This section determines the pressure at which the mean nearest-neighbour distance of LuAl2BiO6 (Fm-3m) reaches 2.0031 Å, within 0.0010 Å. The answer is obtained from PBEsol calculations in ABINIT. The available runs are restricted to the settings 0, 3, 6 and 9 GPa.

A first calculation at 0 GPa gives 2.0120 Å.

As the current value is too high and pressure usually brings the atoms closer together, the search moves to 3 GPa. The result there is 2.0029 Å.

This lies within the tolerance, and the search is complete after two runs.

From interpolation between the runs, exactly 2.0031 Å corresponds to a setting of about 2.93 GPa.